TiO2 (Fd-3m): finding the share of Ti replaced by Ge that gives a chosen refractive index at 589 nm with excitons

We seek the share of Ti replaced by Ge at which the refractive index at 589 nm with excitons of TiO2 (Fd-3m) comes to 1.593, within 0.020. Each run is a calculation with G0W0+BSE in VASP. A separate relaxation with r2SCAN supplied the crystal structures. The settings open to calculation are 0, 25, 50, 75 and 100 %.

The first run, at 25 %, gives 1.731. The value exceeds the target. To learn the direction, we try 0 %, which gives 1.833.

The last two runs define a straight line. It meets the target at roughly 59 %, so the next run is at 50 %. The value is 1.646. By a linear estimate, the target lies at about 64 %. The closest setting we can use is 75 %, which gives 1.580. With this result the target is met within the tolerance. In total the search took four runs.